## Searching crystals of space group C2 for a target band gap

Which of 8 crystals of space group C2 has a band gap of 4.5 eV, within 0.2 eV? We calculate the band gap for one candidate at a time, with r2SCAN in GPAW 26.7.0. For each candidate, earlier calculations provide the formation energy. We list these values below.

```
candidate     formation energy (eV/atom)
Al2B4P3N3                         -0.262
LuYSc2Ta4O16                      -3.475
Hf3Si3P8                          -0.440
SiGe2SnO8                         -1.950
SiGe3O8                           -2.010
TaNb3N4                           -1.309
YScSi2O7                          -3.439
HfTaN2                            -1.443
```

We draw on earlier results for crystals of space group C2. In these, a higher formation energy mostly means a smaller band gap. That steers the choice.

The first candidate is Hf3Si3P8. Its band gap comes out as 0.0 eV. Too low. LuYSc2Ta4O16 has a lower formation energy, -3.475 eV/atom. Its result is 4.3 eV. LuYSc2Ta4O16 gives 4.3 eV, which meets the target of 4.5 eV. We stop after two runs.